## Solving for biaxial strain in the (100) plane: the volume per atom of CsP2H5O8 (P-1)

The task: find the biaxial strain in the (100) plane at which CsP2H5O8 (P-1) has a volume per atom of 12.342 Å³, to within 0.030 Å³. We compute with r2SCAN in VASP. Runs are possible at -1.5, 0, +1.5 and +3 %, and at no other setting.

We start at 0 % and obtain 12.092 Å³. We know that stretching a crystal usually gives it more volume. With the current value too low, this points to +3 %, which yields 12.557 Å³. A linear estimate puts the target at about +1.6 %. The closest available setting is +1.5 %, which yields 12.333 Å³. With this run the target 12.342 Å³ is met within the tolerance. The search is complete after three runs.